Among 10 crystals of space group R-3m, a crystal with a minimum optical phonon frequency of 55.4 cm⁻¹, within 2.0 cm⁻¹, was sought by calculating the minimum optical phonon frequency of one candidate after another with LDA in SIESTA 5.4.2.

The table below lists the candidates together with their mean nearest-neighbour distance, taken from earlier calculations.

| candidate | mean nearest-neighbour distance (Å) |
|---|---|
| CdGeN2 | 1.87 |
| In2CN | 2.35 |
| HfWC2 | 2.20 |
| SrSi2 | 2.64 |
| Sb2Te2Se | 2.99 |
| MgPbS2 | 2.70 |
| GaCuO2 | 1.86 |
| Al4NiRhMo2 | 2.55 |
| TlBiS2 | 2.90 |
| LiAgCl2 | 2.57 |

Earlier results for crystals of space group R-3m show that those with a larger mean nearest-neighbour distance mostly have a lower minimum optical phonon frequency, and this trend guided the choice. A calculation for Al4NiRhMo2, the first candidate, yields 84.9 cm⁻¹. As the value is above the target, Sb2Te2Se is chosen next for its larger mean nearest-neighbour distance of 2.99 Å, and it gives 54.5 cm⁻¹. This crystal is therefore the one that was sought, and the search ended there.